Calculations with LDA, performed in Quantum ESPRESSO, are used to locate the thickness of a film with (111) faces at which Ni (fcc) has a density of states near the Fermi level of 1.679 states/eV per atom, within 0.009 states/eV per atom. Within this study, a crystal can be computed at 4, 5.9, 7.9 and 9.9 Å only.

A first calculation at 4 Å yields 1.852 states/eV per atom. Since the first run already used an extreme setting and its result came out too high, there was no choice about the direction of the next step. That step was 5.9 Å, with a result of 1.834 states/eV per atom. Since the value is approaching the target but has not reached it, the following run is at 7.9 Å. It returns 1.733 states/eV per atom. Direction correct, distance too short: the next run goes on to 9.9 Å and gives 1.678 states/eV per atom. The result falls within the tolerance, which concludes the search.